We want to find the pressure at which Ti2TaSnSe8 (P2/m) has a volume per atom of 22.887 Å³, to within 0.100 Å³. The calculations use r2SCAN+D3(BJ) in VASP 6.6.1. Keep in mind that the runs are limited to 0, 1, 2 and 4 GPa.

We start at 2 GPa and get 22.319 Å³. The current value is too low. From physics, pressure lowers the volume per atom, so the search moves on to 1 GPa. The result is 22.837 Å³. This lands close enough to 22.887 Å³, and we stop.